Finding the pressure at which CuI (zinc blende) reaches a chosen band gap

The task is to find the pressure at which CuI (zinc blende) has a band gap of 1.722 eV, to within 0.020 eV, using calculations with SCAN in GPAW. For this task, the runs have been set up at 0, 2, 4 and 8 GPa and at no other settings.

We begin with a run at 0 GPa, which gives 1.520 eV. Run one took an extreme setting and fell short. Settings on one side are all that is left. Trying 4 GPa gives 1.734 eV.

The result is within the accepted tolerance, so we can stop. For an exact value of 1.722 eV, interpolation between the runs gives a setting of about 3.78 GPa.